# Picking one of the crystals that contain tin by its effective hole mass

Among 11 crystals that contain tin, which one comes to an effective hole mass of 0.533 mₑ, within 0.040 mₑ? To find out, PBE+D3(BJ) calculations are run in VASP 6.6.1, one crystal at a time. From previous calculations, the band gaps of the candidates are:

| candidate | band gap (eV) |
|---|---|
| HfSn2S6 (R-3) | 0.506 |
| Sn2I3Br (P3m1) | 1.694 |
| Mg3Sn5O8 (P4mm) | 1.033 |
| Zr2Sn2SeS7 (P3m1) | 0.385 |
| GeSn3Se3S5 (Pm) | 0.463 |
| PtSn2SeS5 (P3m1) | 0.455 |
| SnO2 (rutile) | 0.788 |
| Hf2Sn3Se5S5 (P3m1) | 0.462 |
| SnSeS (P1) | 0.726 |
| Sn5SeS9 (P3m1) | 0.745 |
| SnO2 (P6_3mc) | 1.627 |

Earlier results for crystals that contain tin show that those with a larger band gap mostly have a larger effective hole mass. This guides the choice of the next candidate.

The first candidate is Mg3Sn5O8, with an effective hole mass of 1.423 mₑ. Above the target. Next is Zr2Sn2SeS7, with a band gap of 0.385 eV, which is smaller. The calculation gives 0.304 mₑ. A linear estimate through the last two points gives a band gap of about 0.518 eV. The remaining crystal closest to that is HfSn2S6, at 0.506 eV. It comes out at 0.547 mₑ. This crystal is the one that was looked for, so the search stops here.